Among 9 crystals of space group P4/nmm, I looked for one with an elastic constant C44 of 39.63 GPa, give or take 4.00 GPa. Each candidate was calculated separately with HSE06 in the unnamed code. The table below lists the mean nearest-neighbour distance of each candidate, as known from earlier calculations.

| candidate | mean nearest-neighbour distance (Å) |
|---|---|
| ZrNiGe2 | 2.57 |
| ScHfAl | 2.95 |
| TaPd | 2.69 |
| ZrTiAg | 2.85 |
| TaNbN | 2.22 |
| ZrCoGe2 | 2.54 |
| TaCrN | 2.10 |
| ZrTiCu | 2.72 |
| ScHfSn | 3.01 |

What helps here is that, in earlier results for crystals of space group P4/nmm, a larger mean nearest-neighbour distance has mostly come with a lower elastic constant C44. So the mean nearest-neighbour distance can guide which one to check. Starting with TaCrN, the calculated elastic constant C44 is 154.05 GPa. Too high. Moving to a larger mean nearest-neighbour distance, the next candidate is ZrTiAg (2.85 Å), which gives 59.43 GPa. Drawing a straight line through the previous two points, the target should be near a mean nearest-neighbour distance of 3.01 Å. The nearest remaining candidate is ScHfSn, at 3.01 Å, which gives 40.08 GPa. This crystal fits 39.63 GPa, which means the search is over after three runs.